**Finding a crystal with a set elastic constant C11 among crystals of space group P-6m2 that contain platinum**

The task is to find, among 14 crystals of space group P-6m2 that contain platinum, one whose elastic constant C11 is 101.2 GPa, within 10.0 GPa. Candidates are calculated one after another with PET-OMat-S in UPET.

Earlier calculations give the following values of formation energy for the candidates:

```
candidate  formation energy (eV/atom)
Sr2Cd5Pt5                      −0.474
Pt9Re                           0.005
TiAgPt2                        −0.431
Al6NiPt                        −0.409
Ni2CuPt                         0.049
Al6CoPt                        −0.456
NiCu6Pt                        −0.043
Cu6PtIr                         0.009
Mn3Pt2Re3                      −0.139
Al6CuPt                        −0.250
Co6NiPt                        −0.039
SrAlPt                         −0.804
NiPtRu2                         0.150
Ga6CuPt                        −0.123
```

Earlier results for crystals of space group P-6m2 that contain platinum show that those with a higher formation energy mostly have a higher elastic constant C11. We use this to guide the choice.

1. For Al6NiPt, the first crystal calculated, the elastic constant C11 is 128.9 GPa.
2. That result is too high, so a crystal with a lower formation energy comes next: Sr2Cd5Pt5, whose formation energy is −0.474 eV/atom. It gives 116.7 GPa.
3. The last value is too high. A lower formation energy points to SrAlPt, at −0.804 eV/atom, which gives 98.5 GPa.

That matches the target within the tolerance. This crystal is the one we were looking for.